**Tuning the volume per atom of Ti8CN3 (P2/m) by pressure**

Calculations with PET-OMat-S, run in UPET, were set up to find the pressure at which the volume per atom of Ti8CN3 (P2/m) reached 12.446 Å³, give or take 0.030 Å³. Only a fixed set of settings was available for the simulations: 0, 3, 6, 9 and 12 GPa.

The first run, at 0 GPa, gave 12.626 Å³. With the current value too high, the search drew on a basic fact: pressure lowers the volume per atom. Following it, the next run was made at 6 GPa and gave 12.259 Å³. Drawing a straight line through the two latest results suggested about 2.9 GPa. The nearest setting, 3 GPa, gave 12.435 Å³. The value was within the tolerance of the target, which ended the search after three runs.